This section determines the thickness of a film with (100) faces that brings the minimum direct gap of SnO2 (rutile) to 1.671 eV, to within 0.030 eV, using PBE as implemented in Quantum ESPRESSO. Calculations are available only at the settings 4.8, 7.2, 9.6 and 12 Å.

Starting at 4.8 Å, the calculation produces 1.904 eV. First run: extreme setting, value too high. Only the settings on one side remain, so 9.6 Å comes next. Result: 1.492 eV. The runs at 4.8 Å and 9.6 Å enclose the target, so 7.2 Å, which lies between them, is tried next and gives 1.669 eV. This meets the target of 1.671 eV within the tolerance, and the search concludes after three runs.